The goal is to find, among 10 crystals that contain rhodium, a crystal whose density is 6.502 g/cm³ to within 0.200 g/cm³. The density was computed with AM05 in SIESTA, candidate by candidate. The table lists the mean atomic mass of each candidate, which was known beforehand:

```
candidate  structure  mean atomic mass (u)
Li2GaRhO4      P-3m1                    31
AlRh2         I4/mmm                    78
GaRh5P        P4/mmm                    88
Al4Ni3Rh      P4/mmm                    48
Li2ScRhO4      P-3m1                    28
ZnRh       CsCl type                    84
Li2InRhO4      P-3m1                    37
TiRh            R-3m                    75
RhRu            P2/m                   102
Co2AgRh         P3m1                    82
```

Earlier results for crystals that contain rhodium show that a higher mean atomic mass mostly goes with a higher density, so that's a useful guide for picking the next candidate. First up: GaRh5P, with a density of 10.568 g/cm³. That's above the target. Next is Al4Ni3Rh, whose mean atomic mass is lower at 48 u, and it gives 6.607 g/cm³. This one meets the target of 6.502 g/cm³, so the search ends here after two runs.